For Mg5PbSe3S3 (Cm), the aim is a lattice parameter b of 4.045 Å within 0.007 Å, reached by varying the pressure. The runs use r2SCAN in VASP. Runs can be carried out at 0, 2, 4 and 8 GPa, and at no other setting.

A first calculation at 0 GPa yields 4.184 Å.

The value obtained so far is too high. Since pressure usually shortens the lattice parameters, the next run uses 4 GPa, which gives 4.073 Å.

The last step moved in the right direction but not far enough, so the next run is made at 8 GPa. It gives 4.042 Å.

With the result inside the tolerance, the search is complete after three runs.

An interpolation between the runs gives about 7.61 GPa for a value of precisely 4.045 Å.